### Target ionisation energy for GaCuSe2 (I-42d): search over thickness of a film with (110) faces

For GaCuSe2 (I-42d), the thickness of a film with (110) faces is varied until the ionisation energy comes to 5.32 eV within 0.01 eV. Runs use the unnamed code with PBEsol. The available settings are 5.9, 9.8, 13.8 and 17.7 Å. Runs at other settings are not possible.

At 9.8 Å, the first calculation gives 5.17 eV. The value is too low. With only one run the direction is unknown, so the next run probes 17.7 Å and gives 5.03 eV. Wrong direction. Switching to the other side, the run at 5.9 Å gives 5.32 eV. With this result inside the tolerance, the search for 5.32 eV is complete.

Each run from this workflow appears below, in the sequence in which it was made.

```
thickness (Å)	ionisation energy (eV)
9.8	5.17
17.7	5.03
5.9	5.32
```